The target is a lattice parameter c of 21.25 Å for WS2 (R3m), to within 0.07 Å. Runs with rev-vdW-DF2 in VASP 6.6.1 at different values of the share of S replaced by Te are used to locate it. The available settings for this search are 0, 16.7, 50, 83.3 and 100 %, so the answer has to be taken from these alone.

The initial setting is 0 %, and it gives 18.54 Å.

With the first run at the extreme setting and its value too low, there is no room to move outward. The search proceeds with 16.7 % and obtains 19.44 Å.

A straight line through the last two runs reaches the target at about 50 %. The nearest available setting is 50 %, which gives 20.83 Å.

Going further in the same direction, to 100 %, gives 21.28 Å.

This is within the tolerance of the target, so the search ends here.

For reference, interpolation between the runs gives about 96.7 % as the setting for exactly 21.25 Å.

All runs discussed so far are summarized in the following table, listed in the sequence in which they were carried out.

```json
[
  {"share replaced (%)": 0, "c (Å)": 18.54},
  {"share replaced (%)": 16.7, "c (Å)": 19.44},
  {"share replaced (%)": 50, "c (Å)": 20.83},
  {"share replaced (%)": 100, "c (Å)": 21.28}
]
```